Target for Ta4VC5 (C2/m): mean nearest-neighbour distance of 2.1593 Å, tolerance 0.0007 Å. The setting varied is pressure. Calculations use r2SCAN in VASP. The available settings are 0, 3, 6 and 9 GPa, and no others can be run.

Run 1: 0 GPa, result 2.1638 Å. Current result: too high. Because pressure usually brings the atoms closer together, 6 GPa is the setting to try next. The run gives 2.1547 Å. Drawing a line through the last two results gives about 3.0 GPa. At 3 GPa the result is 2.1593 Å. This is within tolerance of the target, so the search ends.